# Finding the share of Pt replaced by Rh that gives Pt (fcc) a wanted Debye temperature

Question: what share of Pt replaced by Rh gives Pt (fcc) a Debye temperature of 402.56 K, within 10.00 K? Runs at several settings with PBEsol in Quantum ESPRESSO answer it. The calculations are limited to 0, 25, 50, 75 and 100 %, and no other settings are possible.

A first calculation at 75 % gives 443.49 K. That is higher than wanted, but from one run the direction is unclear. A run at 25 % gives 307.56 K.

A linear estimate through the two latest runs points to about 60 %. Taking the nearest setting, 50 %, we obtain 370.83 K. Since 50 % and 75 % are adjacent settings and the target 402.56 K lies between their results, the search cannot go further. Neither result is within the tolerance. The closer is 50 %, giving 370.83 K. A linear estimate between the two places the target at roughly 61 %.